For AlP (zinc blende), we look for the thickness of a film with (110) faces that gives an electron affinity of 4.35 eV within 0.01 eV. Each run is a calculation with r2SCAN in VASP 6.6.1. Each run must use one of the following settings: 3.9, 7.7, 11.6 and 15.5 Å.

The run at 7.7 Å serves as a starting point and gives 4.23 eV. The result falls short of the target. With only one run, the direction is not yet known, so 3.9 Å is tried next, giving 3.63 eV.

Since the previous step led away from the target, the next calculation is made at 15.5 Å, with the result 4.38 eV. The target lies between the results at 7.7 Å and 15.5 Å, so the next run is made at 11.6 Å, between them. It gives 4.35 eV. The result falls within the tolerance, and the search stops after four runs.